Among 10 sheets that contain tellurium, we look for one whose minimum direct gap comes to 0.78 eV, with a tolerance of 0.02 eV. We compute the minimum direct gap candidate by candidate, using rev-vdW-DF2 in VASP. Earlier calculations give the mean nearest-neighbour distance of each candidate, as listed below.

```
candidate,form,mean nearest-neighbour distance (Å)
BiSb3Te2Se4,2 layers,2.873
Bi2Te3,2 layers,3.116
InGeSbTe4,single layer,2.963
Bi2Sb2Te5S,single layer,2.989
Bi2Sb2Te5Se,3 layers,3.044
WMoTe4,2 layers,2.731
PbBi2Te4,2 layers,3.148
GeSnSb4Te8,single layer,3.018
W2Te3Se,single layer,2.641
SnBiSbTe4,"parallel, Te over Te",3.090
```

Among sheets that contain tellurium, a larger mean nearest-neighbour distance mostly goes with a smaller minimum direct gap, according to earlier results. This guides which candidate I pick next.

Our first calculation treats Bi2Sb2Te5S and gives a minimum direct gap of 1.00 eV. With the result above the target, we turn to a larger mean nearest-neighbour distance. The candidate Bi2Te3 has a mean nearest-neighbour distance of 3.116 Å and gives 0.57 eV. A straight line through the last two results places the target at a mean nearest-neighbour distance of about 3.054 Å. Of the remaining candidates, Bi2Sb2Te5Se comes closest (3.044 Å), and it gives 0.27 eV. The result for Bi2Sb2Te5Se moves away from the target, against the rule of thumb, so the mean nearest-neighbour distance is not all that counts. We continue the search. Because the result is too low, we move to a smaller mean nearest-neighbour distance and choose GeSnSb4Te8 (3.018 Å). Its result is 0.78 eV. That is close enough to 0.78 eV, and the search ends with this crystal.